Which of 16 crystals that contain niobium has a formation energy of -1.2583 eV/atom, within 0.1000 eV/atom? We calculate the formation energy one candidate at a time with PBEsol in the unnamed code.

The table lists each candidate with its known mean atomic mass.

```
candidate,structure,mean atomic mass (u)
NbCuRhRu,P4mm,90.1
NbIrRu2O8,Imm2,51.3
Nb3W5,R32,149.7
Ta4NbC4,I4/m,96.1
HfTiNb2Si8,Cm,53.1
NaNb2O5,Cmmm,36.1
NbMnGe2,P2_1,73.3
TaNbSi4,P4/mmm,64.4
TiNbRuMo,F-43m,84.4
TiNb2Co7Mo3,R3m,71.9
NbNiO4,P2/c,35.9
TaNb7N8,P-6m2,59.0
ErNb,WC type,130.1
TaNb2W,F-43m,137.7
NbSiSnC,Cm,62.9
Sr2NbGaO6,Fm-3m,43.4
```

The choice of the next candidate follows a trend seen in earlier results for crystals that contain niobium: a higher mean atomic mass mostly accompanies a higher formation energy.

The first candidate is TaNb2W, with a formation energy of -0.0428 eV/atom.

This is too high, so a crystal with a lower mean atomic mass follows: Ta4NbC4, with 96.1 u. It gives -0.7022 eV/atom.

A linear estimate from the last two results places the target near a mean atomic mass of 61.0 u. The closest remaining candidate, NbSiSnC at 62.9 u, yields 0.3753 eV/atom.

Contrary to the expected trend, NbSiSnC moves the result away from the target. The mean atomic mass is clearly not the whole story. Since the value lies above the target, we choose NbNiO4, a crystal with a lower mean atomic mass (35.9 u). It returns -1.8458 eV/atom.

Drawing a straight line through the last two results suggests a mean atomic mass near 43.0 u. The nearest remaining candidate is Sr2NbGaO6 (43.4 u), giving -2.7908 eV/atom.

The result for Sr2NbGaO6 moved away from the target, against the rule of thumb, so mean atomic mass does not account for everything. To raise the result, the search moves to a higher mean atomic mass with TaNb7N8 (59.0 u), which gives -1.3121 eV/atom.

After six runs, this crystal is identified as the one sought.